Which of 13 crystals that contain titanium has a Debye temperature of 588 K, within 20 K? The Debye temperature is calculated with MACE-MPA-0 in MACE, one candidate at a time.

The volume per atom of each candidate is known from earlier calculations:

| candidate | structure | volume per atom (Å³) |
|---|---|---|
| Sc2TiAlO6 | R32 | 11.685 |
| KZrTiSnO6 | Cm | 20.983 |
| Ti2NbSi6 | C222 | 14.266 |
| Ti2Sn3O10 | P4_2/mnm | 11.787 |
| Ti3Ag | Cu3Au type | 17.116 |
| Na2TiO3 | Immm | 10.991 |
| TiTaGe2 | R-3m | 17.305 |
| Ti2SiGeO8 | C2 | 20.043 |
| Ti2TaSi6 | C222 | 14.167 |
| HfTiNb2O8 | Cmm2 | 12.059 |
| TiAl3Co3W | R-3m | 13.165 |
| ZrHfTi4N6 | C2 | 10.470 |
| TiTaNb2Re4 | P2/m | 16.000 |

In earlier results for crystals that contain titanium, the Debye temperature is mostly lower where the volume per atom is larger. Candidates are chosen accordingly. For TiAl3Co3W, the first candidate, the Debye temperature is 419 K. Too low, hence a smaller volume per atom. ZrHfTi4N6, at 10.470 Å³, gives 648 K. A straight line through the last two results puts the target at a volume per atom of about 11.176 Å³. Of those left, Na2TiO3 comes nearest (10.991 Å³) and gives 689 K. Contrary to the rule of thumb, the value for Na2TiO3 departs from the target. Other factors than volume per atom matter, and the search goes on. To bring the value down, Ti2Sn3O10 with a larger volume per atom (11.787 Å³) is calculated next: 574 K. With the result inside the tolerance of the target, this crystal is the one sought. The search took four runs.